## Looking for a target linear thermal expansion coefficient at 300 K among crystals of space group Pnma

Which of these 13 crystals of space group Pnma reaches a linear thermal expansion coefficient at 300 K of 10.32 ×10⁻⁶/K (within 0.50 ×10⁻⁶/K)? We check one candidate after another with PET-OMAD-S calculations in UPET. The table below lists the bulk modulus for each candidate, as found in earlier calculations.

```
candidate	bulk modulus (GPa)
TaPtSi	214.05
ZrPtSi	178.05
HfPtSi	187.39
HfRuSi	186.70
LuPtSi	140.16
NiB	270.83
TiPdSi	166.11
TiPtSi	187.02
HfWSi	192.74
Sr2Ge	27.86
CaH2	47.92
TiB	186.15
Ba2Si	23.56
```

In earlier results for crystals of space group Pnma, the crystals with a smaller linear thermal expansion coefficient at 300 K were mostly the ones with a higher bulk modulus, so we use the bulk modulus to guide the search.

1. Our first calculation is for NiB. The result is 8.93 ×10⁻⁶/K.
2. The result is below the target, so we move to a lower bulk modulus and try TaPtSi, at 214.05 GPa. It gives 9.31 ×10⁻⁶/K.
3. Drawing a straight line through the last two points, the target should be near a bulk modulus of 63.13 GPa. We take CaH2 (47.92 GPa), the nearest one left, and get 16.07 ×10⁻⁶/K.
4. A linear estimate from the last two results points to a bulk modulus of roughly 189.23 GPa. The closest remaining candidate is HfPtSi, at 187.39 GPa, which gives 8.64 ×10⁻⁶/K.
5. A straight line through the last two results puts the target at a bulk modulus of about 155.85 GPa. Of the candidates left, TiPdSi comes nearest (166.11 GPa), and it gives 8.98 ×10⁻⁶/K.
6. Too low, so the next candidate should have a lower bulk modulus. We take LuPtSi (140.16 GPa) and get 10.15 ×10⁻⁶/K.

So this crystal matches within the tolerance, and the search stops here.